**Tuning the electron affinity of PbF2 (Pnma) by thickness of a film with (001) faces**

At which thickness of a film with (001) faces does the electron affinity of PbF2 (Pnma) reach 1.722 eV, within 0.002 eV? Calculations with HSE06@PBE in GPAW answer this. The geometries come from an earlier relaxation with r2SCAN. Calculations can be done at 3.8, 7.6, 11.5 and 15.3 Å and at no other setting.

At 15.3 Å, the first run gives 1.678 eV.

A value that is too low at the outermost setting leaves a single direction open. The search therefore continues with 7.6 Å and obtains 1.722 eV.

This is within the tolerance, and the search ends.